At which biaxial strain in the (001) plane does the mean nearest-neighbour distance of Zn3CdSe4 (P-43m) reach 2.487 Å, within 0.001 Å? We answer this with calculations using Stillinger-Weber in LAMMPS 22 Jul 2025. Runs are available at -0.8, 0, +0.8 and +1.6 % and at no other settings.

Starting at 0 %, the calculation returns 2.481 Å. The result is too low, and stretching a crystal usually moves its atoms apart. Following that, we choose +0.8 % for the next run and obtain 2.487 Å. That result is close enough to 2.487 Å, and we can stop.